The question is at which thickness of a film with (010) faces the band gap of LiPbIO (C2/m) comes to 2.721 eV, within 0.020 eV. It is settled by PBE calculations run in VASP 6.6.1. Calculations are available at 4.1, 6.1, 8.1 and 10.1 Å and at no other settings.

A first calculation at 10.1 Å yields 2.646 eV. Result too low at the extreme setting used first. Only one side is left to try, starting with 8.1 Å: 2.715 eV. Target reached within the tolerance after two runs, so no further runs are needed.